We seek, among 9 crystals of space group P4/mmm, one whose mean nearest-neighbour distance is 2.582 Å within 0.020 Å, calculating the mean nearest-neighbour distance of one candidate at a time with AM05 in SIESTA.

Candidates and their known mean atomic mass:

```json
[
  {"candidate": "ZnAlRh2", "mean atomic mass (u)": 75},
  {"candidate": "TiW", "mean atomic mass (u)": 116},
  {"candidate": "HfMoN2", "mean atomic mass (u)": 76},
  {"candidate": "CrInCN", "mean atomic mass (u)": 48},
  {"candidate": "In2TeS", "mean atomic mass (u)": 97},
  {"candidate": "HfSF2", "mean atomic mass (u)": 62},
  {"candidate": "ZrMoN2", "mean atomic mass (u)": 54},
  {"candidate": "La6InHgC2", "mean atomic mass (u)": 117},
  {"candidate": "FeNi", "mean atomic mass (u)": 57}
]
```

For crystals of space group P4/mmm, earlier results indicate that mean atomic mass and mean nearest-neighbour distance mostly rise together: a higher mean atomic mass usually means a larger mean nearest-neighbour distance. The next candidate is picked on this basis.

For ZrMoN2, the first candidate, the mean nearest-neighbour distance is 2.212 Å.

Too low. Next candidate, higher in mean atomic mass: In2TeS (97 u), with 2.973 Å.

The last two results, joined by a straight line, place the target near a mean atomic mass of 75 u. ZnAlRh2, with 75 u, comes nearest and gives 2.572 Å.

This crystal is the one sought, and the search ends.